Target: a band gap of 1.740 eV for WMoS4 (single layer), to within 0.020 eV. Variable: strain along the line at right angles to a shortest lattice vector under uniaxial stress. Calculations: r2SCAN, GPAW. Calculations are available only at -2, -1, 0, +1 and +2 %.

Starting at -1 %, the value obtained is 1.835 eV. This is too high. The direction of the dependence is not yet known, so a second run is made at -2 %. It gives 1.883 eV. By a linear estimate from the two latest runs, the target lies at about +1.0 %. The run is made at +1 %, the nearest possible setting, and gives 1.658 eV. A straight line through the last two results puts the target near -0.1 %. At 0 %, the nearest setting available, the value is 1.747 eV. The deviation from the target 1.740 eV is within the tolerance, so the search stops here.